## Screening films that contain titanium for a target density of states near the Fermi level

Which of 10 films that contain titanium has a density of states near the Fermi level of 0.56 states/eV per atom, within 0.02 states/eV per atom? We calculate the density of states near the Fermi level one candidate at a time with PBE in GPAW.

Below, each candidate is given with its mean nearest-neighbour distance from prior calculations.

<table>
<tr><th>candidate</th><th>crystal structure</th><th>film</th><th>mean nearest-neighbour distance (Å)</th></tr>
<tr><td>ZrTiC2(110)</td><td>P4/mmm</td><td>9.1 Å</td><td>2.192</td></tr>
<tr><td>Ti2NbN3(001)</td><td>I4/mmm</td><td>12.9 Å</td><td>2.092</td></tr>
<tr><td>TiGa3(100)</td><td>I4/mmm</td><td>7.6 Å</td><td>2.712</td></tr>
<tr><td>Ti4AlGaSi2(010)</td><td>–</td><td>10 Å, Al at the surface</td><td>2.552</td></tr>
<tr><td>Ti2MoSi6(001)</td><td>C222</td><td>19.6 Å</td><td>2.560</td></tr>
<tr><td>TiW5(010)</td><td>Cmmm</td><td>6.7 Å</td><td>2.717</td></tr>
<tr><td>TiPdSi2(100)</td><td>Pmn2_1</td><td>7.8 Å</td><td>2.504</td></tr>
<tr><td>Ti3Se4(0001)</td><td>P6_3/m</td><td>3.6 Å</td><td>2.465</td></tr>
<tr><td>ZrTi2N3(10-10)</td><td>P-3m1</td><td>5.4 Å</td><td>1.959</td></tr>
<tr><td>TiNb3Mn2(0001)</td><td>–</td><td>11 Å, Ti at the surface</td><td>2.635</td></tr>
</table>

For films that contain titanium, a higher density of states near the Fermi level has mostly been found together with a larger mean nearest-neighbour distance, and the selection relies on this. We start with Ti4AlGaSi2(010), which gives 0.90 states/eV per atom. To lower the result, the search moves to a smaller mean nearest-neighbour distance with Ti2NbN3(001) (2.092 Å), which gives 0.49 states/eV per atom. Linear estimation gives a mean nearest-neighbour distance of about 2.171 Å for the target. Among the candidates left, ZrTiC2(110) lies nearest at 2.192 Å, and its result is 0.17 states/eV per atom. Contrary to the expected trend, ZrTiC2(110) moves the result away from the target. The mean nearest-neighbour distance is clearly not the whole story. Since the value lies below the target, we choose TiPdSi2(100), a crystal with a larger mean nearest-neighbour distance (2.504 Å). It returns 0.56 states/eV per atom. No further candidates need to be examined, since this crystal meets the tolerance.